The aim is to find, among 16 crystals that contain ytterbium, one with a volume per atom of 27.867 Å³ ± 0.900 Å³. Candidates are calculated one by one with PBE in the unnamed code.

The candidates and their known mean atomic mass are listed here.

| candidate | structure | mean atomic mass (u) |
|---|---|---|
| Yb2Be2SiS2 | Immm | 65.2 |
| Yb2LaAl2 | I4/mmm | 107.8 |
| YbOs | CsCl type | 181.6 |
| Yb2Ti | I4/mmm | 131.3 |
| YbH3 | Fm-3m | 44.0 |
| Yb2I | P6/mmm | 157.7 |
| YbBi | CsCl type | 191.0 |
| YbFe3 | Cu3Au type | 85.1 |
| YbBi | P4mm | 191.0 |
| Na3YbGeSe | R3m | 65.6 |
| Yb2OsP6 | Fm-3m | 80.2 |
| YbH3 | Imm2 | 44.0 |
| YbCr2Ge2 | I4/mmm | 84.5 |
| CaYb2O3 | P-3m1 | 72.4 |
| YbSe2 | fluorite | 110.3 |
| Na3YbGeSe | P4mm | 65.6 |

In earlier results for crystals that contain ytterbium, mean atomic mass and volume per atom mostly rise together. We pick candidates with this in mind.

The search begins with CaYb2O3. The calculated volume per atom is 14.042 Å³. The value is below the target, so we pick a higher mean atomic mass. Yb2I has 157.7 u and gives 39.794 Å³. Linear estimate: a mean atomic mass of about 118.2 u. Nearest candidate left: YbSe2, with 110.3 u. Result: 26.402 Å³. The result falls short of the target. We move to Yb2Ti, with a higher mean atomic mass of 131.3 u, and get 30.831 Å³. The search ends without a match. Based on the results so far and the search rule, the wanted crystal should have a mean atomic mass between 110.3 u and 131.3 u. No untried candidate falls in that range. The closest result was for YbSe2, at 26.402 Å³.